We want to know at what strain along [001] under uniaxial stress the transverse strain of AlGaInAs3 (Cm) comes to -0.15 %, give or take 0.04 %. To find out, we run GFN1-xTB in tblite 0.8.0. Calculations are limited to this set: -1, -0.5, +0.5 and +1 %.

We start at -1 % and get 0.38 %. A value that is too high has to be corrected, and because a crystal that is stretched in one direction usually shrinks across it, the correction means going to -0.5 %. That run gives 0.19 %. A linear estimate from the last two runs points to about +0.39 %. We take +0.5 %, the closest available setting, and get -0.18 %. That is close enough to -0.15 %, and the search ends after three runs.